Search among crystals of space group Pccn for a target band gap

Which of 8 crystals of space group Pccn has a band gap of 2.10 eV, within 0.10 eV? The search answers this by calculating one candidate at a time with PBEsol in VASP. For every candidate, the mean atomic mass is already known. It is given in the table below.

| candidate | mean atomic mass (u) |
|---|---|
| As2O3 | 40 |
| CO2 | 15 |
| GeO2 | 35 |
| SiO2 | 20 |
| SnO2 | 50 |
| P2O3 | 22 |
| Y2O3 | 45 |
| Bi2O3 | 93 |

Within crystals of space group Pccn, the band gap is mostly smaller where the mean atomic mass is higher. This rule from earlier results directs the search.

SnO2 is calculated first. It gives 0.51 eV. The value is below the target. The next candidate should have a lower mean atomic mass. P2O3 has 22 u, and it gives 2.11 eV. This value is close enough to the target. No further crystal is checked.